Using VASP at the PBEsol level, I search 12 crystals of three elements for a band gap of 3.2 eV, with a tolerance of 0.1 eV, calculating one candidate at a time.

The volume per atom of each candidate is known from earlier calculations and is listed in the table below.

| candidate | structure | volume per atom (Å³) |
|---|---|---|
| ScAl3N4 | P-43m | 11.38 |
| YScO3 | P6_3/mmc | 13.30 |
| Ga8Sb3P5 | I-4m2 | 23.06 |
| Ge2Sb2Te5 | R-3m | 29.54 |
| ScAl3N4 | P1 | 11.21 |
| MgZn3O4 | Cm | 11.84 |
| GeSb2Te4 | I-4m2 | 30.72 |
| HCBr3 | P6_3 | 24.40 |
| SrMg3O4 | P4/mmm | 11.79 |
| CuAgI2 | I-42d | 29.61 |
| NaScTe2 | P4/nmm | 27.98 |
| CaH2O2 | P-3m1 | 10.38 |

Since earlier results for crystals of three elements mostly pair a larger volume per atom with a smaller band gap, I use the volume per atom to pick which candidate to try.

I begin with Ga8Sb3P5 and find a band gap of 0.0 eV. Too low. A crystal with a smaller volume per atom comes next, namely CaH2O2 at 10.38 Å³, which gives 4.1 eV. From a linear estimate based on the last two results, I expect the target near a volume per atom of 13.16 Å³. The nearest remaining candidate is YScO3, at 13.30 Å³, which yields 3.2 eV. This crystal is the one sought, as its value is close enough to 3.2 eV to meet the tolerance.